Here we search 16 crystals of space group P6/mmm for one whose mean nearest-neighbour distance comes to 2.97 Å within 0.03 Å. Calculations with SevenNet-0 in SevenNet are run for one candidate at a time. The mean atomic mass is already known for every candidate and is listed in the table below.

| candidate | mean atomic mass (u) |
|---|---|
| LaNi5 | 72 |
| LiC6 | 11 |
| BaSi2 | 64 |
| Zr | 91 |
| FeSb | 89 |
| BaPt5 | 185 |
| ScNi5 | 56 |
| LaH2F | 40 |
| WSi2 | 80 |
| GdCu5 | 79 |
| TaB2 | 68 |
| La2Zn3Ni4Ge3 | 77 |
| Zn4CuRu | 71 |
| SrGa2 | 76 |
| ScMn6Sn6 | 84 |
| Mn3CdGe2 | 70 |

To choose among the candidates, we relied on a trend seen in earlier results for crystals of space group P6/mmm: a higher mean atomic mass mostly goes with a larger mean nearest-neighbour distance.

The first candidate is FeSb, and its mean nearest-neighbour distance comes out as 2.65 Å.

We need to bring the value up, so the next crystal should have a higher mean atomic mass. We pick Zr (91 u) and get 2.99 Å.

This crystal fulfils the target of 2.97 Å. It is the one we were looking for, found after two runs.